Shear strain between [100] and [001] as a control on the maximum zone-centre phonon frequency without LO shift of NbAs (I4_1md)

I sought the shear strain between [100] and [001] at which the maximum zone-centre phonon frequency without LO shift of NbAs (I4_1md) comes to 282.7 cm⁻¹ with a tolerance of 0.6 cm⁻¹, running LDA calculations in the unnamed plane-wave code at several settings. Calculations are available only at the following settings: 0, +1.8, +3.6 and +5.4 %.

I started the search at 0 %, where the value comes out as 275.8 cm⁻¹.

I began at one end of the range of settings, and the result there was too low. All remaining candidates lie on the opposite side, so the second run uses +3.6 %. It gives 282.9 cm⁻¹. That is close enough to 282.7 cm⁻¹, and the search is complete.